The aim is to find the strain along [11-20] under uniaxial stress at which TiSn3S8 (R-3m) has a volume per atom of 21.61 Å³, to within 0.02 Å³. Each run uses LDA in CP2K. No setting other than 0, +1, +2 and +3 % is available for a run.

At 0 %, the starting point, the result is 21.39 Å³. It is established that stretching a crystal usually gives it more volume. With the value so far too low, the search continues at +2 %. The result is 21.61 Å³. The target was 21.61 Å³. This result is within the tolerance, so no further run is needed.